Tuning the minimum direct gap of NaCl (rock salt) by biaxial strain in the (001) plane

We seek the biaxial strain in the (001) plane for which the minimum direct gap of NaCl (rock salt) equals 5.817 eV within 0.010 eV. The calculations are done with r2SCAN using Quantum ESPRESSO. Before these calculations, all structures had been relaxed with PBE. The set of possible settings was limited to -2.4, -1.2, 0, +1.2 and +2.4 %.

The starting point is 0 %. It gives 5.751 eV. This undershoots the target. To learn which way to move, we try -2.4 %. The result is 5.882 eV. Fitting a straight line to the last two runs points to about -1.2 %. We take -1.2 % as the nearest option. The result is 5.814 eV. The tolerance is met, and the search stops after three runs.